GaInSb2 (R3m): finding the strain along [11-20] under uniaxial stress that gives a chosen transverse strain

We seek the strain along [11-20] under uniaxial stress at which the transverse strain of GaInSb2 (R3m) comes to 0.276 %, within 0.050 %. Each run is a calculation with PET-OMat-S in UPET. Only the settings -2, -1, +1 and +2 % can be computed.

A first calculation at +2 % gives -0.530 %.

The value so far is too low. It is known that a crystal that is stretched in one direction usually shrinks across it. The next setting is therefore +1 %, on the side this points to. It gives -0.275 %.

A straight line through the last two runs reaches the target at about -1.2 %. The nearest available setting is -1 %, and it gives 0.267 %.

This value is close enough to the target of 0.276 %. No further run is needed.